## Which biaxial strain in the (0001) plane gives ScGaIn2O6 (R3) the wanted minimum direct gap

The task is to find the biaxial strain in the (0001) plane at which ScGaIn2O6 (R3) has a minimum direct gap of 3.97 eV, to within 0.01 eV. The calculations use HSE06 in the unnamed plane-wave code. These calculations start from structures relaxed with PBE. Only the settings -3.6, -2.4, -1.2 and 0 % are available for runs.

A first run at 0 % returns 3.88 eV. The first result, taken at an end of the range, was too low. This leaves only one direction open. Running with -1.2 % gives 3.97 eV. The result lies within the tolerance, and the target of 3.97 eV is met after two runs.